## Screening crystals of three elements by minimum optical phonon frequency

Using MACE-MPA-0 in MACE 0.3.16, candidates among 10 crystals of three elements are calculated one by one until one has a minimum optical phonon frequency within 6 cm⁻¹ of 54 cm⁻¹. For each candidate, earlier calculations provide the bulk modulus:

\begin{tabular}{lrr}
\hline
candidate & structure & bulk modulus (GPa) \\
\hline
In6As5N & P3m1 & 58.00 \\
LaYSe3 & P3m1 & 53.07 \\
Fe3Ni4Pt & P4/mmm & 202.26 \\
TaNbP2 & Imm2 & 206.78 \\
SrCeH6 & R-3m & 57.86 \\
NiReSb & half-Heusler & 164.27 \\
FeIr2Sn3 & Cmmm & 137.07 \\
MoSiGe & I4mm & 189.45 \\
VMoSi & half-Heusler & 141.15 \\
BaBe2P2 & I4/mmm & 68.41 \\
\hline
\end{tabular}

To choose the next candidate, use the trend seen earlier for crystals of three elements: those with a higher bulk modulus mostly have a higher minimum optical phonon frequency.

The first candidate is SrCeH6, with a minimum optical phonon frequency of 103 cm⁻¹. To bring the value down, LaYSe3 is taken next, since its bulk modulus is lower (53.07 GPa). The result is 57 cm⁻¹. Match found. The search is complete after two runs.